## Screening sheets that contain gallium for a given ionisation energy

The goal is a crystal with an ionisation energy of 5.105 eV. A deviation of up to 0.050 eV is accepted. There are 9 sheets that contain gallium to choose from. We calculate them one by one with PBEsol+D3(BJ) in GPAW. The geometries come from an earlier relaxation with PBE+D3(BJ).

The following table lists the band gap of the candidates. All values come from earlier calculations.

```
candidate	form	band gap (eV)
GaTe	4 layers	0.4
GaInSe2	4 layers	0.6
GaSe	2 layers	1.4
GaIn3Se3S	single layer	1.6
Ga4TeSe3	2 layers	1.2
GaCuBr4	2 layers	0.2
GaTeCl	single layer	2.4
Ga2SeS	2 layers	1.7
Ga3Te2Se	2 layers	1.2
```

Earlier work on sheets that contain gallium shows a trend. A larger band gap mostly comes with a higher ionisation energy. The next candidate is chosen with this in mind. GaIn3Se3S is calculated first. It gives 6.055 eV. The value exceeds the target. A smaller band gap is called for. GaTe has 0.4 eV and gives 4.402 eV. Too low. The next candidate should have a larger band gap. Ga4TeSe3, at 1.2 eV, gives 5.249 eV. This is too high. So a crystal with a smaller band gap is next: GaInSe2, with a band gap of 0.6 eV. It gives 5.137 eV. This is the crystal that was looked for. The search took four runs.